We seek the strain along [001] under uniaxial stress at which the volume per atom of Zn2HgTe3 (P1) equals 27.962 Å³ to within 0.010 Å³. The calculations use HSE06 as implemented in the unnamed code. Runs are limited to -2.4, -1.2, 0 and +1.2 %, and no intermediate settings are available.

At 0 %, the starting point, the result is 27.852 Å³.

So far the value is too low. It is known that stretching a crystal usually gives it more volume. The search therefore moves to +1.2 %, which gives 27.968 Å³.

The deviation from the target is now within the tolerance. In all, two runs were made.